## Matching a target volume per atom within a set of crystals that contain sodium

Out of 14 crystals that contain sodium, which one has a volume per atom of 10.1 Å³, to within 0.9 Å³? I calculated the candidates one by one with r2SCAN in VASP.

The table below lists the mean atomic mass of each candidate, which is known in advance.

| candidate | structure | mean atomic mass (u) |
|---|---|---|
| Na2TiZnSe3S | Cm | 54 |
| Na3InSe2 | Pmmm | 57 |
| Na3YF6 | P2_1/c | 27 |
| NaCoO2 | R-3m | 28 |
| NaSrP | P4/nmm | 47 |
| Na6ZnSe2S2 | Cmc2_1 | 39 |
| NaAu4Sb2 | R-3m | 151 |
| Na2PtI6 | Fm-3m | 111 |
| NaTi2O4 | Pnma | 26 |
| Cs2NaSbCl6 | Fm-3m | 62 |
| NaLaHfTiO6 | F-43m | 48 |
| NaNbO3 | P4/mbm | 33 |
| Na4CuO3 | Cc | 25 |
| Rb3NaH4 | C2 | 35 |

Among crystals that contain sodium, the earlier results show a trend: a higher mean atomic mass mostly comes with a larger volume per atom. This tells us where to look. First up is Cs2NaSbCl6, and its volume per atom is 31.2 Å³. Too high, so the next choice is NaTi2O4, whose mean atomic mass is lower at 26 u. The result is 10.5 Å³. With this result the crystal counts as a match for 10.1 Å³, and no further candidates need to be checked.